A lattice parameter a of 4.104 Å, within 0.010 Å, is sought among 8 crystals of space group Pmm2. Candidates are calculated one after another with PBEsol+D3 in SIESTA 5.4.2. For all candidates, the mean atomic mass is known in advance. The values are as follows.

| candidate | mean atomic mass (u) |
|---|---|
| Zn4Te3S | 84.55 |
| Cd4Te3S | 108.06 |
| In6Sb2As3P | 99.02 |
| AlInBiAs | 106.43 |
| AlGaIn2Sb4 | 101.67 |
| Hg4Te3S | 152.15 |
| ZnHgTeSe | 118.14 |
| Al6Sb2As3P | 55.10 |

Earlier results for crystals of space group Pmm2 show that those with a higher mean atomic mass mostly have a larger lattice parameter a. This trend guided the choice of candidates.

The first candidate is AlInBiAs. Its lattice parameter a is 4.342 Å. This lies above the target. A lower mean atomic mass is needed. Al6Sb2As3P has 55.10 u and gives 4.107 Å. This crystal is the one sought. The search needed two runs in total.